### Searching crystals of space group P2/m for a wanted longitudinal speed of sound

This section looks for a crystal among 10 crystals of space group P2/m whose longitudinal speed of sound is 6.8 km/s, give or take 0.1 km/s. Candidates are calculated one by one with PET-OMAD-S in UPET.

For guidance, the table below gives the known mean atomic mass of every candidate.

| candidate | mean atomic mass (u) |
|---|---|
| Y2AlInN4 | 47 |
| SrHf5 | 163 |
| Ag3RhSn4 | 113 |
| Ag3PtSn4 | 124 |
| AgW3 | 165 |
| Sc8AlInN10 | 32 |
| Ag3PdSn4 | 113 |
| Si3Ge | 39 |
| Au3PtSn4 | 158 |
| Cu3PtSn4 | 108 |

Earlier work on crystals of space group P2/m suggests a helpful rule for them: where the mean atomic mass is higher, the longitudinal speed of sound is mostly lower. This guides the choice. First up is Ag3PtSn4, which gives 3.4 km/s. The last result is too low, which points to a crystal with a lower mean atomic mass. For Si3Ge, with 39 u, we get 6.8 km/s. It therefore matches the target of 6.8 km/s, and the search is complete.